# Searching crystals that contain tantalum for a chosen band gap

Our task is to find a crystal. It should have a band gap of 1.212 eV, within 0.100 eV. The candidates are 10 crystals that contain tantalum, and we calculate them one by one with PBEsol in VASP. The crystal structures were relaxed before these calculations. This was done with another method, PBE.

The mean atomic mass does not need to be calculated. The table below gives it for every candidate.

| candidate | structure | mean atomic mass (u) |
|---|---|---|
| SrLi2Ta2S7 | I4/mmm | 57.3 |
| TaNbO5 | I4mm | 50.6 |
| SrLi2Ta2O7 | I4/mmm | 47.9 |
| Ta2NbAl9 | Fmmm | 58.1 |
| Li2TaAsO6 | R3 | 36.6 |
| Ta2O5 | Pbam | 63.1 |
| SrLi2Ta2Te7 | I4/mmm | 113.0 |
| TaBiP4O10 | Pc | 42.1 |
| Ti3Ta3C4N2 | P4mm | 63.5 |
| ScTa2V | Pmm2 | 114.4 |

Earlier results for crystals that contain tantalum show a trend. Those with a higher mean atomic mass mostly have a smaller band gap. We use this to guide our choice.

We start with SrLi2Ta2O7. The calculation gives 2.098 eV. The value lies above the target. The next candidate should have a higher mean atomic mass. Ti3Ta3C4N2 has 63.5 u, and it gives 0.000 eV. By a straight line through the last two points, the target lies near 54.5 u in mean atomic mass. SrLi2Ta2S7 (57.3 u) is nearest and gives 0.000 eV. The value lies below the target. The next candidate should have a lower mean atomic mass. TaNbO5 has 50.6 u, and it gives 1.230 eV. That is a match. The crystal meets the target of 1.212 eV, and the search ends after four runs.